For Ta3VO10 (Pm), we search for the biaxial strain in the (100) plane that gives a mean nearest-neighbour distance of 1.8167 Å within 0.0020 Å. The calculations use r2SCAN in the unnamed plane-wave code. The available settings are -1.5, -0.75, 0, +0.75 and +1.5 %, and no others.

We start at 0 % and obtain 1.8379 Å. So far the result is too high, and stretching a crystal usually moves its atoms apart. The search therefore continues with -1.5 % and obtains 1.8176 Å. This lies within the tolerance of the target, so the search ends.